### Finding the strain along [010] under uniaxial stress that gives SiO2 (C222_1) the wanted minimum direct gap

Here we search for the strain along [010] under uniaxial stress at which the minimum direct gap of SiO2 (C222_1) equals 6.288 eV to within 0.005 eV, using PBE+D4 in CP2K 2026.2. We took structures that had already been relaxed with PBEsol. We can only run the calculation at 0, +1.5, +3 and +4.5 %.

We start at 0 %, which gives 6.332 eV. A first run at the outermost setting gave a value that was too high. The only way to go from there is toward the other end, so we tried +1.5 % next and got 6.312 eV. From a straight line through the two latest points, the target should lie near +3.3 %. At +3 %, the nearest available setting, we get 6.286 eV. With that, the result is within the tolerance and the search is done.